This search finds the pressure that brings the minimum direct gap of WMoSe2S2 (R3m) to 1.542 eV, with a tolerance of 0.004 eV. All runs were done with rev-vdW-DF2 in Quantum ESPRESSO. Keep in mind that the geometries come from an earlier relaxation with PBE+D3(BJ). For this question, the choice is limited to 0, 1, 2 and 3 GPa, since those are the only settings at which runs are possible.

At 0 GPa, the result is 1.508 eV. We began at the edge of the range of settings, and the value fell short. The search can only continue on the remaining side, and the next candidate is 2 GPa, giving 1.567 eV.

A straight line through the last two runs reaches the target at about 1.2 GPa. The nearest available setting is 1 GPa, which gives 1.539 eV. This falls inside the tolerance, so no further runs are needed. In total the search took three runs.